Finding the thickness of a film with (001) faces that gives LiF (rock salt) a chosen electron affinity

Which thickness of a film with (001) faces gives LiF (rock salt) an electron affinity of 0.802 eV? A deviation of up to 0.004 eV is accepted. The electron affinity is calculated with PBEsol in VASP. Calculations can be done for 4, 10, 16 and 22 Å and for no other setting.

A first calculation at 10 Å gives 0.722 eV.
The result lies below the target. Which way to move is not yet clear, so a second run follows at 16 Å. It gives 0.721 eV.
The step went the wrong way. A run at 4 Å, on the opposite side, gives 0.800 eV.
The target is 0.802 eV, and this result lies within the tolerance. We stop here.